# Search over biaxial strain in the (0001) plane for the target band gap of WMoO4 (P-6m2)

The question is which biaxial strain in the (0001) plane gives WMoO4 (P-6m2) a band gap of 1.15 eV, within 0.04 eV. It was answered by calculations with PBEsol in FLEUR MaX-R8.1. Be aware that the structures were not relaxed with the same method. The relaxation was done earlier with PBE+D3(BJ). Calculations are available only at the following settings: -3, -2, -1 and 0 %.

The search begins at 0 %, which gives 0.44 eV. The first run sat at one end of the available settings and its value came out too low. That leaves only the settings on one side, so the next run uses -2 %, which gives 0.91 eV. From the last two runs, a linear estimate places the target at about -3.0 %. At -3 %, the closest available setting, the result is 1.17 eV. This is within the tolerance of the target, so the search stops here after three runs.

The runs described in this entry are summarised below, in the order in which they were run.

| strain (%) | band gap (eV) |
|---|---|
| 0 | 0.44 |
| -2 | 0.91 |
| -3 | 1.17 |